**The biaxial strain in the (001) plane at which Mg2ZnCl6 (C2/m) reaches a target mean nearest-neighbour distance**

We look for the biaxial strain in the (001) plane that brings the mean nearest-neighbour distance of Mg2ZnCl6 (C2/m) to 2.4988 Å within 0.0020 Å, using PBE+D3(BJ) in Quantum ESPRESSO 7.5. Runs are possible at -2, -1, 0, +1 and +2 %, and at no other setting.

We start at 0 % and obtain 2.4817 Å.

We know that stretching a crystal usually moves its atoms apart. With the current value too low, this points to +2 %, which yields 2.4993 Å. That is close enough to the target 2.4988 Å, and the search ends. It takes two runs in total.